Selecting from crystals of 5 elements by shear modulus

The aim is to find, among 16 crystals of 5 elements, one with a shear modulus of 39.31 GPa (tolerance 3.00 GPa). Candidates are calculated one by one using MACE-MPA-0+D3(BJ) in MACE.

Values of formation energy from earlier calculations are listed for every candidate below.

| candidate | formation energy (eV/atom) |
|---|---|
| Al2AsCNO (R-3m) | -0.7601 |
| MgGa2In2CdO8 (Pm) | -1.9650 |
| AlInBAs2P (C222_1) | -0.0274 |
| BaSrZrTiO6 (F-43m) | -3.3958 |
| Y2BiSb3Br2O8 (I4mm) | -2.2584 |
| Ba2Ca2BiAsS (I4mm) | -1.3670 |
| Bi2Sb6Te6Se5S (Pm) | -0.2541 |
| W3MoTe3SeS4 (Pm) | -0.5727 |
| AlIn2Si3C3N3 (P31m) | -0.4020 |
| AlGa3In2Sb5As (Cm) | -0.1022 |
| CaLiSnHO4 (P2_1) | -2.1471 |
| BaSrZrTiO6 (I-4) | -3.3979 |
| AlGa3In2Sb2As4 (Cm) | -0.2044 |
| In3Sb3Te5SeS3 (Cm) | -0.3104 |
| LiTaNbAgO6 (R3) | -2.4084 |
| MgSc3HfIn3O12 (C2) | -2.7396 |

Earlier work on crystals of 5 elements suggests that their formation energies and shear moduli mostly move in opposite directions, a higher formation energy going with a lower shear modulus. That guided the selection here.

The first candidate is Al2AsCNO, with a shear modulus of 69.15 GPa. To bring the value down, a candidate with a higher formation energy is needed. AlInBAs2P, whose formation energy is -0.0274 eV/atom, gives 30.48 GPa. Taking the last two results as points on a straight line places the target at a formation energy near -0.1947 eV/atom. With -0.2044 eV/atom, AlGa3In2Sb2As4 is the nearest remaining candidate. It gives 26.33 GPa. Against expectation, AlGa3In2Sb2As4 took the result away from the target. Clearly more than formation energy is involved. The search proceeds with the remaining candidates. To bring the value up, a candidate with a lower formation energy is needed. W3MoTe3SeS4, whose formation energy is -0.5727 eV/atom, gives 36.39 GPa. As this is close enough to the target of 39.31 GPa, no further crystals were examined.